## AlGa2As2P (I-4m2): minimum direct gap against biaxial strain in the (001) plane

At which biaxial strain in the (001) plane does the minimum direct gap of AlGa2As2P (I-4m2) reach 1.502 eV, to within 0.020 eV? Calculations with HSE06@PBE in GPAW 26.7.0 answer this. Geometries come from an earlier relaxation with PBE. Calculations are limited to 0, +1, +2 and +3 %.

The first run, at 0 %, gives 1.841 eV. The first run used the setting at one end of the range, and its value was too high. Only settings on one side remain, so +2 % is next. It gives 1.506 eV. +2 % is the answer, with 1.506 eV. In total the search used two runs.